A target electron affinity among films with (110) faces

Which of 9 films with (110) faces has an electron affinity of 4.7 eV, within 0.1 eV, is determined by calculating the electron affinity for one candidate at a time with PBEsol+D3(BJ) in SIESTA 5.4.2. Listed below is the band gap of every candidate, as known from earlier calculations.

```
candidate,crystal structure,film,band gap (eV)
ZnSe(110),zinc blende,6.0 Å,2.070
HgS(110),zinc blende,8.3 Å,0.982
InSb(110),–,"9 Å, Sb at the surface",0.786
ZnO(110),rock salt,12.1 Å,0.165
In2SbAs(110),–,"9 Å, As at the surface",0.735
MgO(110),rock salt,10.5 Å,2.087
MgZnO2(110),P4/mmm,8.5 Å,1.531
In2SbP(110),–,"9 Å, P at the surface",0.607
CaSO4(110),F-43m,6.0 Å,5.404
```

The choice is guided by earlier results for films with (110) faces, in which a larger band gap mostly came with a smaller electron affinity.

The first candidate is ZnSe(110), with a calculated electron affinity of 3.7 eV.

With the result too low, In2SbAs(110) is calculated next, as its band gap of 0.735 eV is smaller. The value obtained is 4.0 eV.

As the last value lies below the target, ZnO(110), with a smaller band gap of 0.165 eV, follows. It yields 4.8 eV.

This result is close enough to 4.7 eV, and the crystal is taken as the one sought. In total, three runs were made.